This section seeks, among 15 crystals of space group R-3m, one whose Fermi velocity is 5.81 ×10⁵ m/s within 0.30 ×10⁵ m/s. Each candidate is calculated in turn with PBE in GPAW 26.7.0. Relaxed structures were taken from a prior step with PBEsol. The mean atomic mass is already known for every candidate and is listed below.

```
candidate  mean atomic mass (u)
InAg2                    110.19
Nb2SiC                    56.48
CuPt                     129.31
NiPd                      82.56
NaVS2                     34.51
TaRu                     141.01
NiCu                      61.12
TaSiGe2                   88.57
ZnCdSe2                   83.93
Sn2NO                     66.86
Al2PN                     24.74
NiSn                      88.70
ZnSnTe2                  109.82
Ag2Bi                    141.57
MnFe3                     55.62
```

The choice of the next candidate draws on earlier results for crystals of space group R-3m: there, a higher mean atomic mass mostly accompanies a higher Fermi velocity.

1. A first calculation for CuPt yields 7.56 ×10⁵ m/s.
2. The result is too high, so the next candidate should have a lower mean atomic mass: ZnSnTe2, at 109.82 u, which gives 7.70 ×10⁵ m/s.
3. With ZnSnTe2, the result departs from the target rather than approaching it, so mean atomic mass does not account for everything. The search proceeds. Next comes TaSiGe2, chosen for its lower mean atomic mass of 88.57 u because the last result was too high, and it yields 5.96 ×10⁵ m/s.

Here the tolerance is met, and this crystal is the one that was looked for.